Calculations with PET-OMat-S in UPET are used to determine the share of Hf replaced by Zr at which HfN (rock salt) reaches a density of 7.22 g/cm³, allowing a deviation of 0.30 g/cm³. Calculations are available only at 0, 25, 50, 75 and 100 %, so the answer can be given only in terms of these settings.

The search begins at 0 %, where the calculation yields 13.72 g/cm³. The opening run used a setting at the limit of the range, and its value turned out to be too high. This left only one side of the range open, so the search moved on to 50 %, where the value was 10.40 g/cm³. A linear estimate from the two latest runs gives about 98 % for the target, and the nearest available setting, 100 %, produces 7.20 g/cm³. Since this agrees with the target of 7.22 g/cm³ within the tolerance, no further runs are needed.